Calculations at the r2SCAN level in VASP were used to locate the biaxial strain in the (001) plane at which FeSb2S4 (Pnma) attains a band gap of 0.47 eV, to within 0.02 eV. Runs can be carried out only at -2.4, -1.2, 0, +1.2 and +2.4 %, with no intermediate settings.

A first calculation at +2.4 % gives a value of 0.68 eV. With the first run placed at one end of the range of settings and its result too high, all remaining candidates lie on a single side. Among them, +1.2 % comes next, and it gives 0.61 eV. From a straight line through the last two points, the target should lie at roughly −1.2 %. The run at −1.2 %, the nearest setting available, yields 0.46 eV. The target is met at −1.2 %, where we obtain 0.46 eV, after a total of three runs.